Sheets that contain chlorine: identification of a crystal with a specified ionisation energy

Among 12 sheets that contain chlorine, a crystal with an ionisation energy of 8.475 eV, within 0.070 eV, was sought. The ionisation energy was calculated for one candidate at a time with r2SCAN+D3(BJ) in GPAW. Values of the mean nearest-neighbour distance from earlier calculations are collected below for all candidates.

```
candidate	form	mean nearest-neighbour distance (Å)
GaTeCl	2 layers	2.340
YCl3	single layer	2.640
TiCl3	2 layers	2.417
CuCl2	2 layers	2.285
CaCdCl4	single layer	2.662
CdCl2	parallel, Cl over Cd	2.638
CaZnCl4	single layer	2.517
ZnCl2	single layer	2.455
Mg3ICl5	single layer	2.545
MgCl2	single layer	2.500
CaMg2Cl6	2 layers	2.523
BiClO	2 layers	2.559
```

Among sheets that contain chlorine, a larger mean nearest-neighbour distance has mostly gone with a higher ionisation energy in earlier results, and the selection was made accordingly.

For Mg3ICl5, the first candidate, the calculated ionisation energy is 7.541 eV. The value lies below the target. CaCdCl4, whose mean nearest-neighbour distance is larger at 2.662 Å, was calculated next and gives 8.423 eV. The result matches the target of 8.475 eV within the tolerance, so this is the crystal sought.